## Matching a required minimum direct gap within crystals of three elements

This section searches 13 crystals of three elements for a minimum direct gap of 3.04 eV, with a tolerance of 0.09 eV. Each candidate is calculated in turn with HSEsol using the unnamed plane-wave code. The geometries had been optimized with rVV10 prior to the calculations reported here. Each candidate's mean atomic mass is known in advance and appears in the following table.

| candidate | structure | mean atomic mass (u) |
|---|---|---|
| Pb2Sb2O5 | P-3m1 | 82.0 |
| Sc2Ge2O5 | P-3m1 | 35.0 |
| MgGeO2 | P4/nmm | 32.2 |
| WMo3O12 | Pm | 41.5 |
| AlBN2 | Cm | 16.5 |
| GeSnO4 | P-3m1 | 42.6 |
| Hf3Se2S4 | P-3m1 | 91.3 |
| ZrPdS4 | P2/m | 54.3 |
| WMo3Se8 | P-6m2 | 92.0 |
| Pt2SeS3 | P3m1 | 94.2 |
| BeHgS2 | P-6m2 | 68.4 |
| GePbSe2 | P4mm | 109.4 |
| ZnSnO2 | P4/nmm | 54.0 |

For crystals of three elements, earlier results indicate that the mean atomic mass and the minimum direct gap mostly move in opposite directions: a higher mean atomic mass tends to accompany a smaller value of minimum direct gap. The choice of candidates follows this. The calculation for WMo3O12, taken first, yields 3.57 eV. Because the result is too high, ZrPdS4 is calculated next. Its mean atomic mass of 54.3 u is higher, and it yields 1.08 eV. A straight line through the previous two results reaches the target at a mean atomic mass of about 44.2 u. Calculating GeSnO4, the closest remaining candidate at 42.6 u, gives 3.10 eV. With this result the search for a crystal matching 3.04 eV is complete.